The aim of this numerical experiment is to find the strain along [001] under uniaxial stress at which the uniaxial stress of GaNi2Bi (Pmn2_1) reaches −1.28 GPa, within 0.10 GPa, using PBE calculations in VASP. Within the present set of calculations, the setting can take only the values -1.5, -0.75, +0.75 and +1.5 %, and values in between are not accessible.

We begin at +1.5 %, where the calculation yields 0.95 GPa. As the current result is too high and more stretching needs more tensile stress, the search continues on the side this indicates, with +0.75 %. That run gives 0.53 GPa.

The last step went in the right direction but not far enough, so we continue further to −0.75 %, which gives −0.63 GPa. Fitting a straight line to the last two results suggests a setting of about −1.59 %. The run at −1.5 %, which is closest to this estimate, gives −1.35 GPa. The target of −1.28 GPa is thus met within the tolerance, which concludes the search.